Picking from crystals that contain aluminium by mean nearest-neighbour distance

Search among 16 crystals that contain aluminium for a mean nearest-neighbour distance of 3.0581 Å, tolerance 0.0400 Å. Each candidate run separately with MACE-MPA-0 in MACE 0.3.16.

Mean atomic mass is already known for every candidate. Listed below.

```
candidate           mean atomic mass (u)
AlInBN3 (P2_1)                      32.4
Sc4AlInN6 (C2/m)                    33.8
Al6CoAg (P-6m2)                     41.1
Y3Al2GaO9 (P-3m1)                   35.6
AlGa2BP3N (Pm)                      35.5
AlGa3P2N2 (Pm)                      40.8
AlIn (CsCl type)                    70.9
NaAlGaAgO4 (P3m1)                   36.4
AlCu2Ru (P4/mmm)                    63.8
AlBiO3 (Cm)                         56.8
Al3In2P5 (R3m)                      46.5
NdAlAu (P6_3/mmc)                  122.7
Al3Ga2In3N8 (Pm)                    42.3
LaHfAlPbO6 (F-43m)                  64.8
AlBiO3 (R32)                        56.8
ScAlGa2N4 (Cm)                      33.4
```

For crystals that contain aluminium, a higher mean atomic mass mostly goes with a larger mean nearest-neighbour distance. That is from earlier results. We use it to pick the next candidate.

Al6CoAg first. Result: 2.4809 Å.

Under target, so higher mean atomic mass next. Candidate AlIn, mean atomic mass 70.9 u. Result: 3.0524 Å.

This is the crystal we were looking for. The search ends.